Crystals that contain europium: looking for a chosen net spin moment per atom outside the frozen 4f shells

I look for a net spin moment per atom outside the frozen 4f shells of 1.70 μB, within 0.07 μB, among 12 crystals that contain europium. The calculations are done with PBE+U in VASP, one crystal at a time.

I start from the volume per atom of the candidates, which is known from earlier calculations:

```
candidate               volume per atom (Å³)
NdEu2Cd11 (Immm)                        26.1
Eu2Tb3CuBi3 (P6_3/mcm)                  29.5
EuHoReB2 (Pnma)                         19.5
NdEuB12 (Fm-3m)                         10.2
EuErLuO4 (Pnma)                         14.3
Eu2TbCo3Pb (Cmcm)                       23.2
SmEuB12 (Fm-3m)                         10.2
Li8Nd5Eu2Si10 (Cmmm)                    20.3
Nd2EuIn2Tl3 (Cmcm)                      29.4
Nd2EuFeGe2 (Pnma)                       25.9
Eu2TmZn4Ge4 (Immm)                      20.5
PrEuAg5Si (Cmcm)                        23.2
```

Earlier results for crystals that contain europium show that those with a larger volume per atom mostly have a larger net spin moment per atom outside the frozen 4f shells. I use this to guide my choice.

1. For Nd2EuFeGe2, the first candidate, I find 0.88 μB.
2. That is too low, so I turn to a crystal with a larger volume per atom: Eu2Tb3CuBi3, at 29.5 Å³. It gives 1.71 μB.

The result lies within the tolerance of the target, which makes this the crystal I wanted.